## Searching crystals that contain molybdenum for the desired formation energy

The aim here is to find which of 13 crystals that contain molybdenum has a formation energy of −1.5608 eV/atom within 0.0400 eV/atom, calculating the formation energy with r2SCAN+D3(BJ)+SOC in the unnamed plane-wave code for one candidate at a time.

The following table gathers the volume per atom of the candidates, taken from earlier calculations.

| candidate | structure | volume per atom (Å³) |
|---|---|---|
| HfTi2MoN4 | Pmm2 | 10.0 |
| Ti2VMoN2 | Imm2 | 11.7 |
| Al2RuMo5 | P-4m2 | 14.7 |
| Al2WMo5 | P-4m2 | 15.0 |
| Mo3B2 | P4/mbm | 11.2 |
| W2Mo3 | I4/mmm | 15.6 |
| Ti2NbMoN2 | Imm2 | 12.4 |
| TiMoN2 | P-6m2 | 9.6 |
| Nb2Mo3 | I4/mmm | 16.2 |
| Ti2RuMoN2 | Imm2 | 11.4 |
| HfMoN2 | P-6m2 | 10.7 |
| Ta2Mo3 | I4/mmm | 16.2 |
| ZrMoN2 | P-6m2 | 10.8 |

Among crystals that contain molybdenum, a larger volume per atom has mostly gone along with a higher formation energy in earlier results, which served as a guide in this search.

The first candidate is Ti2NbMoN2, whose formation energy comes out as −1.0564 eV/atom.

Since the result lies above the target, the next candidate has a smaller volume per atom. It is HfTi2MoN4, at 10.0 Å³, and it gives −1.5479 eV/atom.

This crystal meets the target within the tolerance and ends the search.